**Choosing the biaxial strain in the (110) plane at which GeSn (zinc blende) attains a required mean nearest-neighbour distance**

At which biaxial strain in the (110) plane does the mean nearest-neighbour distance of GeSn (zinc blende) reach 2.626 Å, to within 0.002 Å? Calculations with r2SCAN in VASP 6.6.1 are used to find out. Calculations can be run only at the following settings: -2.25, -1.5, -0.75 and 0 %.

The first run, at 0 %, gives 2.653 Å.

The value so far is too high. Since stretching a crystal usually moves its atoms apart, the next setting to try is -1.5 %, which gives 2.626 Å.

Since this is close enough to 2.626 Å, the search ends at this point.